Selecting one of the crystals of space group P-6m2 by its effective electron mass

The effective electron mass is to be calculated with LDA in VASP 6.6.1, one crystal at a time, until one of 11 crystals of space group P-6m2 is found with a value of 0.697 mₑ, within 0.010 mₑ. Before the search starts, the band gap of the candidates is already available from earlier calculations. The values are collected here.

```
candidate,band gap (eV)
CsBa2PCl2,1.036
Lu2ScGaS6,0.606
Rb3ICl2,3.227
ScAlBi2O6,1.100
BP,0.545
MgCdPF,0.403
CsBa2PBr2,0.970
Lu2YGaO6,2.967
Sc2AlGaO6,3.325
SiCO4,5.374
CsBa2PI2,0.955
```

Earlier results for crystals of space group P-6m2 show that those with a larger band gap mostly have a larger effective electron mass. This guides the choice of the next candidate.

The first candidate is Sc2AlGaO6, with an effective electron mass of 0.576 mₑ. The value is too low, so the search turns to a larger band gap: SiCO4, at 5.374 eV, gives 0.704 mₑ. This crystal is the one that was looked for, so the search ends here.